We look for the biaxial strain in the (010) plane that brings the volume per atom of YGa4InN6 (Cm) to 12.817 Å³ within 0.030 Å³, using GFN1-xTB in tblite 0.8.0. The set of possible settings consists of 0, +1.2, +2.4 and +3.6 % and nothing in between.

The first run, at 0 %, gives 12.636 Å³.

The current result is too low. We use the fact that stretching a crystal usually gives it more volume and choose +1.2 % as the next setting. This run gives 12.811 Å³.

That is close enough to the target 12.817 Å³, and the search ends. It takes two runs in total.